### A search of crystals of two elements for a prescribed band gap

Among 12 crystals of two elements, one is sought whose band gap equals 1.23 eV to within 0.20 eV. Candidates are calculated in turn with r2SCAN+rVV10, using the unnamed plane-wave code. Listed below is the shortest interatomic distance of each candidate, as found in earlier calculations.

```
candidate,shortest distance (Å)
MgH2 (CdCl2 type),1.96
ZrSe2 (CdI2 type),2.69
CoCl2 (R-3m),2.43
Bi2Te3 (tetradymite),3.06
Sr2C (P-3m1),2.72
CrCl3 (C2/m),2.34
InSe (P6_3/mmc),2.64
BN (Fmm2),1.44
WS2 (2H-MoS2 type),2.41
CrCl3 (R-3),2.34
YCl (R-3m),2.75
WSe2 (2H-MoS2 type),2.53
```

For crystals of two elements, previous results indicate that the band gap is mostly smaller where the shortest interatomic distance is larger. The choice of the next candidate is based on this trend. For CrCl3 (C2/m), the first candidate, the calculation yields 2.38 eV. Since the value is too high, ZrSe2 is calculated next, its shortest interatomic distance (2.69 Å) being larger. The result is 0.59 eV. The last two results, joined by a straight line, suggest a shortest interatomic distance of about 2.56 Å. Among the candidates not yet calculated, WSe2 (2.53 Å) is closest. It gives 1.12 eV. Its value lies within the tolerance, and this crystal is accordingly the one that was sought. The search required three runs.